We want the pressure that brings the mean nearest-neighbour distance of Lu2Ge2O5 (P-3m1) to 2.2516 Å, allowing 0.0020 Å either way. Calculations with PBE in VASP 6.6.1 settle this. Calculations are only available at the following settings: 0, 2, 4 and 8 GPa.

We start at 2 GPa, which gives 2.2618 Å.

With the value too high at this point, the physics helps: pressure usually brings the atoms closer together. Following that, the next setting is 8 GPa, which gave 2.2354 Å.

The linear estimate from the last two runs is about 4.3 GPa. The nearest setting we can use is 4 GPa, and it gives 2.2525 Å.

That is within the tolerance, so the search stops here.